The strain along [11-20] under uniaxial stress is varied until the calculated mean nearest-neighbour distance of ZrTaN2 (P-6m2) comes within 0.001 Å of 2.225 Å. All runs use PET-MAD-S 1.6 in UPET. No settings other than -2.25, -1.5, -0.75 and 0 % are accessible to calculation.

At -1.5 %, the first run yields 2.213 Å.

At this stage the result was too low. It is known that stretching a crystal usually moves its atoms apart. Accordingly, the search moved to 0 %, where the calculated value was 2.225 Å.

As this is within the tolerance of the target value, no further runs were made. The search required two runs.